## Which strain along [11-20] under uniaxial stress gives SnPb6S7 (R-3) the mean nearest-neighbour distance we want?

I want the mean nearest-neighbour distance of SnPb6S7 (R-3) to come to 2.9035 Å, within 0.0006 Å, and I search for the strain along [11-20] under uniaxial stress that achieves this with PBEsol calculations in VASP. For this exercise, runs are possible at -3, -2, -1 and 0 % only.

Starting at 0 %, I obtain 2.9157 Å. The current result is too high. I use the fact that stretching a crystal usually moves its atoms apart to choose the side, and run -2 %. The result is 2.9078 Å. I fit a straight line to the last two runs and read off about -3.1 %. The run at -3 %, the nearest available setting, gives 2.9031 Å. Close enough: the search finishes here, after three runs in total.